This section finds, by r2SCAN calculations in the unnamed code, the pressure at which the band gap of PtSnS4 (P2/m) comes within 0.020 eV of 0.372 eV. Structures: relaxed with PBE+D3(BJ) prior to the calculations reported here. Calculations are available only at 0, 1, 2 and 4 GPa.

At 0 GPa, the calculation yields 0.868 eV. The value from the first run, taken at the outermost setting, was too high. This left one side of the range open, and 1 GPa was tried next, with the result 0.698 eV. A straight line through the last two results puts the target near 2.9 GPa. At 2 GPa, the nearest setting available, the value is 0.570 eV. By a linear estimate from the two latest runs, the target lies at about 3.5 GPa. The run is made at 4 GPa, the nearest possible setting, and gives 0.381 eV. This is within the tolerance of the target, and the search ends.